Target: a mean nearest-neighbour distance of 2.3517 Å for GaP (zinc blende), to within 0.0004 Å. Variable: strain along [001] under uniaxial stress. Calculations: PBEsol, the unnamed code. Calculations are available only at -1.6, -0.8, 0, +0.8 and +1.6 %.

At 0 %, the calculation yields 2.3549 Å. The result is too high. The next setting, -1.6 %, was taken on the side indicated by the fact that stretching a crystal usually moves its atoms apart. It gave 2.3505 Å. By a linear estimate from the two latest runs, the target lies at about -1.16 %. The run is made at -0.8 %, the nearest possible setting, and gives 2.3526 Å. No setting meets the tolerance. The neighbouring settings -1.6 % and -0.8 % bracket the target 2.3517 Å, but neither result is close enough. The closest is -0.8 %, with 2.3526 Å. Linear interpolation between the two results reaches the target at about -1.14 %.